This entry seeks the strain along [100] under uniaxial stress at which CaSO4 (Cmcm) has a transverse strain of -0.12 %. A deviation of 0.02 % is accepted. The runs use MACE-MPA-0 in MACE. The permitted settings are -1.6, -0.8, +0.8 and +1.6 %. Runs at other settings are not possible.

Run one is at +1.6 %. It gives -0.22 %.
The result up to now is too low. The relevant fact is that a crystal that is stretched in one direction usually shrinks across it. This points toward -0.8 %. At -0.8 % the value is 0.12 %.
A straight line through the last two runs reaches the target at about +0.89 %. The nearest available setting is +0.8 %. It gives -0.12 %.
This value counts as a match for the target of -0.12 %. The search ends here.